### Finding the shear strain between [010] and [001] that gives Lu3Y3Ta2O14 (C2) a chosen effective electron mass

For Lu3Y3Ta2O14 (C2), the effective electron mass depends on the shear strain between [010] and [001]. The search seeks an effective electron mass of 1.081 mₑ, within 0.005 mₑ. The calculations use CP2K 2026.2 with PBEsol. The geometries come from an earlier relaxation with r2SCAN. Calculations are available only at 0, +1.2, +2.4 and +3.6 %.

At +1.2 %, the first result is 1.121 mₑ. The value is above the target. The direction is not yet known, so a second run follows at +2.4 %. The result is 1.084 mₑ. The result lies within the tolerance. No further runs were needed.